We look for the pressure that gives W2MoSi6 (C222) a change in volume per atom of -1.58 %, within 0.20 %, using PBEsol calculations in VASP. The available runs cover 4, 8, 12 and 16 GPa and nothing in between.

At 8 GPa, the first calculation yields -3.19 %. The value is below the target. One point gives no direction, so we try 4 GPa next and get -1.66 %. This result falls inside the tolerance, and the search stops here.